The task is to find the biaxial strain in the (001) plane at which the band gap of SiGeSnS6 (Cc) reaches 2.114 eV, within 0.004 eV. r2SCAN calculations in VASP 6.6.1 provide the answer. We can run calculations only at -3, -2, -1 and 0 %.

Starting at 0 %, the result is 2.154 eV. The search opens at the extreme end of the range, and the result there is too high. That leaves settings on one side only. We run −2 % next and obtain 2.113 eV. That meets the target of 2.114 eV within the tolerance, and the search stops.